There are 12 crystals that contain gallium to choose from. We want one whose minimum direct gap is 0.536 eV, to within 0.100 eV. The minimum direct gap is calculated for each candidate in turn, with VASP at the r2SCAN level. For each candidate, the mean nearest-neighbour distance is known from earlier calculations. The table lists these values.

\begin{tabular}{lrr}
\hline
candidate & structure & mean nearest-neighbour distance (Å) \\
\hline
Li2AlGaO4 & C2/m & 1.97 \\
AlGa2Sb3 & Cm & 2.66 \\
ScGa2InN4 & P4mm & 2.07 \\
LaLuGa2O6 & I-42m & 2.04 \\
GaIn4P5 & I-4 & 2.46 \\
GaSb3N4 & P3m1 & 2.07 \\
Sc2GaInN4 & P2/m & 2.22 \\
Y2GaN3 & I4/mmm & 2.18 \\
Al3Ga2As3P2 & R3m & 2.40 \\
AlGaIn6S8 & Amm2 & 2.48 \\
La2GaInO6 & R-3 & 2.08 \\
Al4GaAsP4 & R3m & 2.37 \\
\hline
\end{tabular}

In earlier results for crystals that contain gallium, candidates whose mean nearest-neighbour distance is larger mostly have a minimum direct gap that is smaller. We rely on this when choosing.

Candidate 1 is Al4GaAsP4. It gives 2.269 eV.

This is too high. So we pick a crystal with a larger mean nearest-neighbour distance: AlGa2Sb3, at 2.66 Å. It gives 0.584 eV.

This crystal matches the target within the tolerance. The search is done.